We ask at which shear strain between [100] and [010] the band gap of Y2Sc3Al2InN8 (Pmm2) reaches 1.72 eV, within 0.01 eV, and answer with HSE06+D3(BJ)-ATM calculations in the unnamed code. A relaxation with r2SCAN precedes these calculations and fixes the structures. Runs are available at 0, +1.8, +3.6 and +5.4 % and at no other setting.

At 0 %, the first calculation yields 1.74 eV.

The opening run at the edge of the range returns a value above the target. That leaves settings on one side only, and +1.8 % comes next, with a result of 1.72 eV. This is within the tolerance, so the search ends.